The question is at which pressure the lattice parameter a of MgSnN2 (R3m) reaches 3.473 Å, within 0.004 Å. We answer it with PBE calculations in SIESTA. We can only run the calculation at a fixed set of settings, namely 0, 2.5, 5, 7.5 and 10 GPa.

We start at 7.5 GPa and get 3.401 Å. The value so far is too low. We know that pressure usually shortens the lattice parameters, so the next setting should lie on the side that corrects this. That points to 2.5 GPa, which gives 3.444 Å. If we draw a straight line through the last two runs, it reaches the target at about -0.9 GPa. The nearest setting we can use is 0 GPa, and that gives 3.470 Å. So the result falls within the tolerance, and the search is finished after three runs.